The aim is to find the biaxial strain in the (0001) plane at which the strain normal to the plane of Na3LiS4 (P3m1) reaches −0.79 %, to within 0.08 %. Calculations with PBEsol in GPAW are used for this. The available settings are limited to -2, -1, +1 and +2 %.

First run: −0.39 % at +1 %. Current value: too high. As a crystal that is stretched in a plane usually gets thinner across it, the search turns to +2 %, which returns −0.77 %. The result is close enough to the target, and no further runs are needed.